This section looks for the strain along [11-20] under uniaxial stress at which CdPbSe2 (P6_3mc) has a band gap of 1.37 eV. A deviation of 0.01 eV is allowed. The calculations use r2SCAN in VASP. We were limited to runs at -4.5, -3, -1.5 and 0 %.

The first run, at 0 %, gives 1.42 eV. A value above the target at the end of the range leaves only one direction open. The run with -1.5 % comes next and gives 1.37 eV. The result matches 1.37 eV within the tolerance. So the search stops after two runs.